Using UPET 0.3.1 with PET-OMat-S, we calculate the Debye temperature of one candidate at a time until one of the 11 crystals of space group F-43m that contain copper comes within 5 K of 184 K.

The table below lists the mean atomic mass of each candidate, which is already known.

<table>
<tr><th>candidate</th><th>mean atomic mass (u)</th></tr>
<tr><td>Li2CuSb</td><td>50</td></tr>
<tr><td>Li2CuSn</td><td>49</td></tr>
<tr><td>TiCu4Mo</td><td>66</td></tr>
<tr><td>Li2CuGe</td><td>38</td></tr>
<tr><td>TiCu4W</td><td>81</td></tr>
<tr><td>NiCuRh4S8</td><td>56</td></tr>
<tr><td>TiCuPbH6</td><td>36</td></tr>
<tr><td>NbNiCu2</td><td>70</td></tr>
<tr><td>Cu6BiPS8</td><td>55</td></tr>
<tr><td>LaCeCu4</td><td>89</td></tr>
<tr><td>Co5CuTe8</td><td>99</td></tr>
</table>

We can use what is known about crystals of space group F-43m that contain copper. In earlier results, those with a higher mean atomic mass mostly had a lower Debye temperature, and we choose the next candidate accordingly.

For Li2CuSn, our first candidate, the calculation gives 329 K.

Since we are above the target, we move to a higher mean atomic mass. The candidate is LaCeCu4 (89 u), and it gives 186 K.

So this crystal fits the target within the tolerance, and we stop here.